For GaAlAs2 (P-4m2), runs with PBE in VASP 6.6.1 were used to locate the biaxial strain in the (001) plane that gives a minimum direct gap of 0.811 eV ± 0.020 eV. The search is restricted to the computed settings, namely -2, -1, 0, +1 and +2 %.

The run at 0 %, the first of the series, gives 0.853 eV. This is above the target. Since one run does not show which direction to take, a second run is made at -1 %, giving 0.900 eV. A straight line through the last two runs reaches the target at about +0.9 %. The nearest available setting is +1 %, which gives 0.749 eV. The closest result, 0.853 eV, was obtained with 0 %, but it is not within the tolerance. Neither is the result of the neighbouring setting. The two settings, 0 % and +1 %, give values on either side of 0.811 eV, and a linear estimate places the target at approximately +0.4 %.